The question now is at which strain along [0001] under uniaxial stress the mean nearest-neighbour distance of Nb2AlC (P6_3/mmc) reaches 2.3439 Å, to within 0.0010 Å. I answer it with PET-OMAD-S calculations in UPET 0.3.1. The runs I have available cover 0, +1.2, +2.4 and +3.6 % and nothing in between.

I begin at 0 %, which gives 2.3412 Å. Since the value is too low and stretching a crystal usually moves its atoms apart, I shift to +1.2 %. The result there is 2.3474 Å. I end the search without a match. Settings 0 % and +1.2 % bracket 2.3439 Å, yet both miss it by more than the tolerance. I report 0 %, the closer one, with 2.3412 Å, and note that linear interpolation puts the target near +0.5 %.